The question was at which biaxial strain in the (001) plane the band gap of MnF2 (rutile) reached 3.61 eV, within 0.02 eV. We answered it with HSE03 calculations in VASP 6.6.1. The geometries came from an earlier relaxation with PBEsol. Runs were possible only at 0, +1.2, +2.4 and +3.6 %.

The first run was at 0 %. It gave 3.43 eV. The first run sat at the edge of the available settings, and its value came out too low. That left one side to search. +2.4 % came next and gave 3.56 eV. A straight line through the last two runs reached the target at about +3.3 %. The nearest available setting was +3.6 %. It gave 3.64 eV. +2.4 % and +3.6 % were neighbouring settings. The target of 3.61 eV lay between their results. Neither result was within the tolerance. The closer one was +3.6 %, at 3.64 eV. A straight line between the two results reached the target at about +3.1 %.